This search aimed to find, among 9 films that contain sulfur, one whose surface energy came within 0.03 J/m² of 1.19 J/m². Each candidate was calculated in turn with MACE-MPA-0+D3(BJ) using MACE.

The table below lists the mean nearest-neighbour distance of the candidates, as obtained in earlier calculations.

\begin{tabular}{lrrr}
\hline
candidate & crystal structure & film & mean nearest-neighbour distance (Å) \\
\hline
Ga2GeS(110) & I-42d & 7.9 Å & 2.3860 \\
BaTeS2(100) & P-42\_1m & 7.2 Å & 2.6472 \\
SnS2(001) & Fd-3m & 7.8 Å & 2.5197 \\
ZnHg2SeS2(11-20) & P3m1 & 6.2 Å & 2.4510 \\
Cd3Hg2SeS4(11-20) & R3m & 6.4 Å & 2.5264 \\
Cs2Pt3Se2S2(110) & Fmm2 & 8.4 Å & 2.6196 \\
InCuSeS(010) & Cc & 12.2 Å & 2.3564 \\
Cu2GeS3(010) & Cc & 5.7 Å & 2.2280 \\
HfSO(001) & P2\_13 & 5.6 Å & 2.1031 \\
\hline
\end{tabular}

Earlier results for films that contain sulfur showed that those with a larger mean nearest-neighbour distance mostly had a lower surface energy, and this guided the choice of candidates.

1. The first candidate was InCuSeS(010), whose surface energy came out as 0.61 J/m².
2. To bring the value up, the search moved to a smaller mean nearest-neighbour distance: HfSO(001), with 2.1031 Å, gave 1.67 J/m².
3. From the last two results, a straight line suggested a mean nearest-neighbour distance of about 2.2178 Å. Among those left, Cu2GeS3(010) was nearest at 2.2280 Å, and its result was 0.68 J/m².

The closest value obtained was 1.67 J/m², for HfSO(001). The results up to that point, read together with the rule used to choose candidates, indicated that the wanted crystal would have a mean nearest-neighbour distance between 2.1031 Å and 2.2280 Å. Because no remaining candidate had a mean nearest-neighbour distance within that range, the search was concluded after three runs without a match.